Target: a minimum direct gap of 5.88 eV for RbF (rock salt), within 0.02 eV. The setting varied is pressure, and each run uses PBEsol in VASP. The available settings are limited to 0, 1, 2 and 3 GPa.

Starting at 0 GPa gives 5.73 eV. Too low at the first, end-of-range setting. That leaves settings on one side only. The next, 2 GPa, gives 6.01 eV. A straight line through the last two runs reaches the target at about 1.1 GPa. The nearest available setting is 1 GPa, which gives 5.88 eV. The result is close enough to the target, and no further runs are needed.